The aim is to identify which of 11 crystals that contain indium has a volume per atom of 20.00 Å³, within 0.60 Å³. The volume per atom is calculated for one candidate at a time with PET-OMat-S in UPET 0.3.1. For guidance, the mean atomic mass of every candidate, known in advance, is tabulated below.

```
candidate      structure  mean atomic mass (u)
GaIn3N4            P-43m                  58.8
AlIn4As5              Cm                  86.1
In4BiSb3              Cm                 129.2
AlIn4Sb2As3           C2                  95.5
AlIn3As2P2            Cm                  72.9
In2Ni          CdI2 type                  96.1
InPd4Sn2Sb        I4/mmm                 112.5
Sc6GaInN8           Immm                  35.4
GaInTeS             Fmmm                  86.1
Ga2In2AsP3            Cm                  67.1
Al5Ga4In3As12         P1                  69.1
```

Earlier results for crystals that contain indium show that those with a higher mean atomic mass mostly have a larger volume per atom. This is used to guide the choice of candidates. A first calculation for InPd4Sn2Sb gave a volume per atom of 21.08 Å³. To bring the value down, the search moved to a lower mean atomic mass: In2Ni, with 96.1 u, gave 19.59 Å³. The target of 20.00 Å³ is thereby met within the tolerance, and this crystal is identified as the one sought.